The task is to find a longitudinal speed of sound of 5.001 km/s, within 0.100 km/s, among 13 crystals that contain hafnium. Candidates are calculated one at a time using PBEsol in the unnamed plane-wave code.

We start from the mean atomic mass of each candidate, already available and shown below.

| candidate | structure | mean atomic mass (u) |
|---|---|---|
| Hf3TiO8 | Immm | 59 |
| ZrHf2TiC2N2 | P4/mmm | 69 |
| HfTi2VN4 | Pmm2 | 48 |
| HfTiN2 | P4/mmm | 64 |
| HfTiGe2 | P-6m2 | 93 |
| HfO2 | Pbca | 70 |
| ZrHfSi2S8 | I-4m2 | 49 |
| Hf2TiSiO8 | I-4m2 | 47 |
| HfTi2TaN4 | Pmm2 | 64 |
| HfMoN2 | P312 | 76 |
| Cs2HfI6 | Fm-3m | 134 |
| Hf2TaC2N | P-3m1 | 96 |
| HfNbN | P4/nmm | 95 |

Among crystals that contain hafnium, a higher mean atomic mass has mostly gone with a lower longitudinal speed of sound in earlier results, and the search uses this as a guide. We begin with HfMoN2, which gives 6.956 km/s. This is too high, so the next candidate has a higher mean atomic mass: Hf2TaC2N, with 96 u. It gives 6.351 km/s. Too high. The next choice is Cs2HfI6, whose mean atomic mass of 134 u is higher, and its result is 1.903 km/s. The search ends without a match. From the results so far and the rule that guided the search, the wanted crystal should have a mean atomic mass between 96 u and 134 u, but none of the untried candidates lies in that range. The closest result was that of Hf2TaC2N, at 6.351 km/s.